This section looks for the biaxial strain in the (0001) plane at which LiTaO3 (R3c) has a volume per atom of 11.006 Å³. A deviation of 0.030 Å³ is allowed. The calculations use PBE in VASP. The set of possible settings is 0, +1.2, +2.4 and +3.6 %, and no others can be run.

The search begins at 0 %. Here the result is 10.842 Å³. So far the result is too low. Since stretching a crystal usually gives it more volume, the next setting should be +2.4 %. The run with +2.4 % gives 11.220 Å³. A straight line through the last two runs reaches the target at about +1.0 %. The nearest available setting is +1.2 %. It gives 11.027 Å³. This result is within the tolerance of the target. The search ends here.

The following table gives each run in the order of calculation.

| strain (%) | volume per atom (Å³) |
|---|---|
| 0 | 10.842 |
| 2.4 | 11.220 |
| 1.2 | 11.027 |